### Finding the biaxial strain in the (010) plane that gives WMo (Cmmm) the wanted maximum zone-centre phonon frequency without LO shift

At which biaxial strain in the (010) plane does WMo (Cmmm) have a maximum zone-centre phonon frequency without LO shift of 254.2 cm⁻¹? We accept a deviation of 1.0 cm⁻¹. The calculations use EAM in LAMMPS 22 Jul 2025. You can run the calculation at 0, +1.5, +3 and +4.5 %, but at no other setting.

The search starts at 0 %, with a result of 266.9 cm⁻¹.

The first setting was at the edge of the range. Its result is too high. The remaining settings all lie on one side of it. Next comes +1.5 %, which gives 253.9 cm⁻¹. This lies within the tolerance. The search took two runs.